Which of 10 crystals that contain calcium has a mean nearest-neighbour distance of 2.2767 Å, to within 0.0300 Å? To answer this, candidates are calculated one after another with PBEsol in VASP 6.6.1. Known values of the mean atomic mass are listed for each candidate in the table below.

| candidate | structure | mean atomic mass (u) |
|---|---|---|
| CaHfAl2O6 | I-42m | 36.9 |
| CaLi2Ta2O7 | I4/mmm | 44.0 |
| CaCd2N2 | I4/mmm | 58.6 |
| CaTi2S4 | P2/m | 37.7 |
| CaTa2O6 | P4_2/mnm | 55.3 |
| CaPb2SbP | P3m1 | 121.4 |
| CaCdO2 | P-3m1 | 46.1 |
| CaNi2Si2 | I4/mmm | 42.7 |
| CaSbBr | Fdd2 | 80.6 |
| CaIn2P2 | P6_3/mmc | 66.3 |

For crystals that contain calcium, earlier results indicate that the mean nearest-neighbour distance is mostly larger where the mean atomic mass is higher. This trend is used to choose the next candidate.

For CaTa2O6, the first candidate, the mean nearest-neighbour distance comes out as 2.0184 Å. The value is below the target. A higher mean atomic mass is therefore sought, and CaSbBr (80.6 u) is calculated next, giving 2.9160 Å. A straight line through the last two results puts the target at a mean atomic mass of about 62.6 u. Of the remaining candidates, CaIn2P2 comes closest, at 66.3 u, and gives 2.6645 Å. As the result exceeds the target, the next candidate should have a lower mean atomic mass. CaCd2N2, at 58.6 u, is chosen and yields 2.2734 Å. It is thus the crystal that was sought, and the search ends here.